At which strain along [0001] under uniaxial stress does Cr3Mo3Si2 (R32) attain a volume per atom of 13.301 Å³, within 0.009 Å³? CHGNet 0.3.0 calculations in the chgnet package address this. The accessible settings are limited to -3, -1.5, 0, +1.5 and +3 %.

Initially, at 0 %, the value is 13.377 Å³. Because stretching a crystal usually gives it more volume, a result that is too high points to −3 % as the next setting. This run gives 13.302 Å³. Since this matches the target of 13.301 Å³ within the tolerance, no further runs are needed.